**A search over the biaxial strain in the (100) plane for a target minimum direct gap of SnO2 (rutile)**

For SnO2 (rutile), I determine with LDA calculations in SIESTA the biaxial strain in the (100) plane at which the minimum direct gap comes to 0.55 eV within 0.01 eV. I could only run calculations at 0, +1, +2 and +3 %, so the answer is restricted to these settings.

I start at 0 % and obtain 0.61 eV. My first result, obtained at one limit of the settings, exceeded the target. With only one direction left to explore, I ran +2 % next and obtained 0.50 eV. The last two runs, joined by a straight line, put the target at roughly +1.1 %. At +1 %, the nearest available setting, I find 0.56 eV. This is close enough to 0.55 eV to meet the tolerance, and I stopped there.